A sequence of runs with PBE in VASP 6.6.1 is carried out to identify the biaxial strain in the (111) plane at which the minimum optical phonon frequency of AlN (zinc blende) equals 658.5 cm⁻¹ within 3.0 cm⁻¹. The settings considered here are restricted to -2, -1, +1 and +2 %.

Starting at -1 %, the calculation gives 646.4 cm⁻¹.

As the value lies below the target and one run alone does not indicate the trend, +1 % is tried next, giving 617.9 cm⁻¹.

A straight line through the last two runs reaches the target at about -1.8 %. The nearest available setting, -2 %, gives 657.0 cm⁻¹.

The result is therefore sufficiently close to the target of 658.5 cm⁻¹, and no further runs were needed.